At which strain along [100] under uniaxial stress does the effective hole mass of ScNbO4 (Cmmm) come to 2.09 mₑ? We accept results within 0.01 mₑ. The calculations use r2SCAN in VASP. The runs are limited to -1.6, -0.8, 0, +0.8 and +1.6 %.

We begin with a run at 0 %. It gives 2.07 mₑ. The result is too low. One run is not enough to show the direction. So we also run at +1.6 %, which gives 2.18 mₑ. The target falls between the runs at 0 % and +1.6 %. The next run is at +0.8 %, in between. It gives 2.09 mₑ. This result is within the tolerance. The search took three runs in total.